# Locating a target surface energy among films that contain strontium

Which of 12 films that contain strontium has a surface energy of 0.218 J/m², within 0.030 J/m²? The surface energy is calculated with PET-OMAD-S in UPET for one candidate at a time. The table below lists the mean nearest-neighbour distance of each candidate, taken from calculations made earlier.

```
candidate	crystal structure	film	mean nearest-neighbour distance (Å)
Rb5Sr2Bi3(100)	I4/mmm	5.9 Å	3.5256
Sr2Cu6P5(101)	I4/mmm	12.2 Å	2.4204
SrCu2Sb2(100)	P4/nmm	6.8 Å	2.7154
BaSrZr2O6(100)	I-42m	8.8 Å	2.1303
SrB2C2(101)	I4/mcm	8.9 Å	1.7306
SrMg2Bi2(11-20)	P-3m1	9.7 Å	2.9786
BaSrPI(11-20)	R3m	9.2 Å	3.0378
SrSi2(001)	P4_132	9.8 Å	2.6399
BaSrAlGa3(11-20)	P3m1	8.8 Å	2.7754
SrCuP(11-20)	P6_3/mmc	6.2 Å	2.4952
SrSnP(100)	P4/nmm	8.6 Å	2.6197
SrMgCuSb2(11-20)	P3m1	8.9 Å	2.7557
```

Among films that contain strontium, a larger mean nearest-neighbour distance has mostly gone together with a lower surface energy in earlier results, and the choice of candidates follows this trend.

The calculation for the first candidate, BaSrPI(11-20), yields 0.546 J/m². To bring the value down, a crystal with a larger mean nearest-neighbour distance is needed. Rb5Sr2Bi3(100), with 3.5256 Å, gives 0.214 J/m². With this result the search is complete after two runs, and this crystal is the one sought.